Finding the share of Si replaced by Sb that sets the density of states near the Fermi level of Si4C (I-4m2)

At which share of Si replaced by Sb does the density of states near the Fermi level of Si4C (I-4m2) reach 0.128 states/eV per atom, within 0.002 states/eV per atom? We answer this with PBEsol calculations in VASP. We can only run the calculations at 0, 2.5, 6.25 and 12.5 %.

First run: 6.25 %, giving 0.164 states/eV per atom. This is too high. One run does not show which way to go, so we try 0 %. It gives 0.122 states/eV per atom. Between 0 % and 6.25 % the value crosses the target. The next run, at 2.5 %, gives 0.128 states/eV per atom. This is within the tolerance, so the search ends.